At which share of In replaced by Al does the lattice parameter a of In3Ni2 (P-3m1) come to 4.049 Å, within 0.020 Å? The search answers this with PBE calculations in the unnamed plane-wave code. Calculations are available only at 0, 22.2, 55.6, 77.8 and 100 %.

The first run is at 55.6 %. It gives 4.204 Å. This value is too high. One run does not show which way to go. A second run is therefore made at 22.2 %. It gives 4.382 Å.

A linear estimate from the last two runs puts the target near 85 %. The closest setting that can be used is 77.8 %. The run there gives 4.104 Å. Further in the same direction lies 100 %. The run there gives 4.042 Å. The target of 4.049 Å is reached within the tolerance. The search ends after four runs.